The question is which of 9 zirconium-doped crystals that contain oxygen has a change in volume per atom of 2.675 %, within 0.100 %. The change in volume per atom is calculated with PBEsol in VASP 6.6.1, one candidate at a time. For each candidate, the distance to the site's neighbours is available from earlier calculations:

```
candidate  crystal structure                                                             defect  mean distance to neighbours (Å)
Nb2O5                   C2/m                                         Zr-doped, cell of 28 atoms                            2.081
YAlO3                    R32                                         Zr-doped, cell of 40 atoms                            2.164
HfO2                  P2_1/c                                         Zr-doped, cell of 24 atoms                            2.148
Ba2HfTiO6              Fm-3m                                         Zr-doped, cell of 40 atoms                            2.096
La2AlGaO6               I4/m                                         Zr-doped, cell of 40 atoms                            2.636
SnSiO4                  Cmmm  Zr-doped, +2% biaxial strain in the (001) plane, cell of 24 atoms                            2.069
Sr2TiTaO6               I4/m                                         Zr-doped, cell of 40 atoms                            2.070
BaTi2PbO6               I4mm                                         Zr-doped, cell of 30 atoms                            2.052
SrTiO3      cubic perovskite                                         Zr-doped, cell of 35 atoms                            2.049
```

Among zirconium-doped crystals that contain oxygen, a larger distance to the site's neighbours mostly goes with a smaller change in volume per atom, at least in earlier results. That is a useful guide here.

I began with Zr-doped HfO2 and got a change in volume per atom of 0.398 %.

Since the result is below the target, I picked Zr-doped SrTiO3, with a smaller distance to the site's neighbours of 2.049 Å, and got 2.688 %.

With that, the search is over, since this crystal meets the target within tolerance.